We calculate the ionisation energy of 9 films with (110) faces one by one with PBE+D3 in SIESTA until one reaches 4.830 eV within 0.050 eV. For each candidate, the mean nearest-neighbour distance is already known from earlier calculations:

| candidate | crystal structure | film | mean nearest-neighbour distance (Å) |
|---|---|---|---|
| ZnSe(110) | – | 10 Å, Se at the surface | 2.4430 |
| CsKF2(110) | P4/mmm | 5.8 Å | 2.7287 |
| AlN(110) | zinc blende | 9.3 Å | 1.8591 |
| CdS(110) | zinc blende | 8.2 Å | 2.5068 |
| CsF(110) | rock salt | 8.5 Å | 2.8287 |
| Zn5Se3O2(110) | – | 10 Å, O at the surface | 2.1982 |
| InSb(110) | zinc blende | 9.4 Å | 2.8603 |
| CdO(110) | zinc blende | 7.2 Å | 2.1649 |
| Zn5Se3S2(110) | – | 10 Å, S at the surface | 2.3809 |

Earlier results for films with (110) faces show that those with a larger mean nearest-neighbour distance mostly have a lower ionisation energy. This guides the choice of candidates.

We begin with CdS(110), which gives 5.917 eV. To bring the result down, we take a crystal with a larger mean nearest-neighbour distance, namely InSb(110) at 2.8603 Å. Its result is 4.432 eV. A straight line through the last two results puts the target at a mean nearest-neighbour distance of about 2.7656 Å. Of the remaining candidates, CsKF2(110) comes closest, with 2.7287 Å, and gives 4.839 eV. This crystal meets the target of 4.830 eV, and the search stops.